Calculations with r2SCAN in the unnamed code are used to find, among 16 crystals of two elements, one whose c-axis Drude plasma energy equals 2.36 eV within 0.20 eV. One candidate is calculated at a time. Values of volume per atom from earlier calculations are available for all candidates and are shown here.

```
candidate  structure  volume per atom (Å³)
Ga3Pt2         P-3m1                  16.4
NbPd2         I4/mmm                  15.9
In2Rh         P4/mmm                  21.1
Ba2N            R-3m                  35.6
NbCu       NiAs type                  16.3
CuIr2         I4/mcm                  13.6
NbAs         WC type                  17.6
WP           WC type                  14.5
NbAu2         I4/mmm                  17.5
Cu3Pd         I4/mmm                  12.4
NbS          WC type                  15.6
CuPd3         I4/mmm                  14.2
HfB2          P6/mmm                   9.9
TaPd2         I4/mmm                  15.8
CaSi2      CdI2 type                  21.4
In3Ni2         P-3m1                  17.6
```

The search draws on a tendency seen in earlier results for crystals of two elements, where those with a larger volume per atom mostly have a lower c-axis Drude plasma energy.

Calculated first, HfB2 has a c-axis Drude plasma energy of 4.70 eV. As the result exceeds the target, the next candidate should have a larger volume per atom. NbAu2, with 17.5 Å³, yields 4.02 eV. The value is above the target. Next comes a crystal with a larger volume per atom: CaSi2, at 21.4 Å³. Its result is 2.40 eV. This crystal is the one that was sought, and the search ends here.